Screening crystals of three elements for a target volume per atom

We are given 11 crystals of three elements and need one with a volume per atom of 23.90 Å³, to within 0.50 Å³. Candidates are calculated one by one using PBE in SIESTA 5.4.2. For every candidate, the mean atomic mass is known in advance:

| candidate | structure | mean atomic mass (u) |
|---|---|---|
| Li3AuBr4 | I4/mmm | 67 |
| PtTeSe | P3m1 | 134 |
| Al4CoNi | I422 | 38 |
| LuTaO4 | P2/c | 70 |
| NbMnO4 | Cmmm | 35 |
| Zr6BiSb | P-6m2 | 110 |
| TiNb5N6 | Cmmm | 50 |
| Ga2SbN | P3m1 | 69 |
| NaNO2 | Imm2 | 17 |
| Mg5Te4Se | I-4 | 71 |
| Zr5Hf2N7 | C2/m | 65 |

Among crystals of three elements, earlier results show that the volume per atom is mostly larger where the mean atomic mass is higher. This rule guides the search.

1. To start, we take TiNb5N6, which gives 10.70 Å³.
2. As the value falls short of the target, the next candidate should have a higher mean atomic mass. This is Zr6BiSb, at 110 u, which gives 22.89 Å³.
3. Too low, then. Next is PtTeSe, whose mean atomic mass of 134 u is higher, and it yields 24.16 Å³.

With this crystal the search ends after three runs.